The aim is to find the share of Ta replaced by V at which Ta5NbC3 (Cm) attains a density of states near the Fermi level of 0.40 states/eV per atom, to within 0.01 states/eV per atom. Calculations with PBEsol in the unnamed plane-wave code provide the answer. We restrict the runs to 0, 5, 10 and 20 %, and no intermediate settings are computed.

We begin at 10 % and obtain 0.35 states/eV per atom. The value lies below the target. One run alone does not reveal the direction, so we try 0 % next and obtain 0.31 states/eV per atom. The two most recent runs define a straight line that meets the target at about 22.5 %. The run at 20 %, the nearest available setting, gives 0.40 states/eV per atom. With this result inside the tolerance, the search concludes.